Worked exercise: finding the pressure that gives BN (P-6m2) a chosen lattice parameter a

Our target is a lattice parameter a of 2.474 Å for BN (P-6m2), with a tolerance of 0.001 Å. The quantity to vary is the pressure. Calculations are done with LDA in CP2K. The allowed settings are 0, 2, 4 and 8 GPa, and no others.

Step 1: run at 2 GPa. The value is 2.486 Å. We have a value that is too high. It is known that pressure usually shortens the lattice parameters. That points the search toward 4 GPa. With 4 GPa we obtain 2.482 Å. The linear estimate is 8.0 GPa. Of the available settings, 8 GPa is nearest. It yields 2.475 Å. The result agrees with the target 2.474 Å within the tolerance. We stop after three runs.